Search of crystals that contain cadmium for a crystal of given mean nearest-neighbour distance

This brief looks among 14 crystals that contain cadmium for one with a mean nearest-neighbour distance of 2.991 Å, with a tolerance of 0.020 Å. Runs use PBE in Quantum ESPRESSO, one candidate at a time. Known values of the mean atomic mass for the candidates:

```
candidate     structure  mean atomic mass (u)
CdZnS2             R-3m                  60.5
CdAg2              Immm                 109.4
Mg3Zn2CdSe6        P3m1                  65.8
MgCd2PbO4          Amm2                  65.0
Cd2SeS           P4/mmm                  84.0
Zn2Cd2SiGeS8       C2/m                  50.9
ZnCdSeS            P3m1                  72.2
Mn2CdSb           P-6m2                  86.0
Zn3CdSe4           P3m1                  78.1
Be3Cd4Te6Se         R3m                  94.4
CdSnP2              R3m                  73.3
ZnCd            WC type                  88.9
Cd2SeS             P3m1                  84.0
MgCd7Te5Se3          Cm                 105.4
```

Guide for the choice: in earlier results for crystals that contain cadmium, crystals with a higher mean atomic mass have mostly had a larger mean nearest-neighbour distance.

My first run is for CdZnS2. The mean nearest-neighbour distance is 2.617 Å. The result is below the target. Next is ZnCd, whose mean atomic mass is higher at 88.9 u. It gives 2.989 Å. This crystal meets the target, which ends the search after two runs.